Here we search among 11 tin-doped crystals for one with a substitution energy of 2.646 eV, within 0.070 eV. Each candidate is calculated in turn with LDA in CP2K.

From earlier calculations, the change in volume per atom of each candidate is already known, and the table below lists these values.

\begin{tabular}{lrrr}
\hline
candidate & crystal structure & defect & change in volume (\%) \\
\hline
GeO2 & P4\_2/mnm & Sn-doped, cell of 48 atoms & 1.770 \\
ZnS & P6\_3mc & Sn-doped, cell of 32 atoms & 3.204 \\
GaBAs2 & R3m & Sn-doped, cell of 28 atoms & 1.723 \\
Zr2CuSb3 & P-4m2 & Sn-doped, cell of 24 atoms & 0.107 \\
SiBi4Te7 & P-3m1 & Sn-doped, cell of 48 atoms & -0.724 \\
GaIn2SbAs2 & P3m1 & Sn-doped, cell of 24 atoms & 1.076 \\
SiGe2 & I-4m2 & Sn-doped, cell of 30 atoms & 1.494 \\
TiSb2 & I4/mcm & Sn-doped, cell of 24 atoms & -0.112 \\
SiGe2Pb & R3m & Sn-doped, cell of 28 atoms & -0.545 \\
Si3Ge2C & P3m1 & Sn-doped, cell of 24 atoms & 2.291 \\
Na4HgP2 & R-3m & Sn-doped, cell of 28 atoms & 3.014 \\
\hline
\end{tabular}

Among tin-doped crystals, a larger change in volume per atom has mostly gone together with a higher substitution energy in earlier results. This helps us decide which candidate to try. Sn-doped SiBi4Te7 goes first, with a substitution energy of 0.034 eV. To bring the result up, we choose Sn-doped ZnS, whose change in volume per atom is larger at 3.204 %. The calculation gives 2.645 eV. Its value matches the target of 2.646 eV within the tolerance, so this is the crystal the search was meant to find.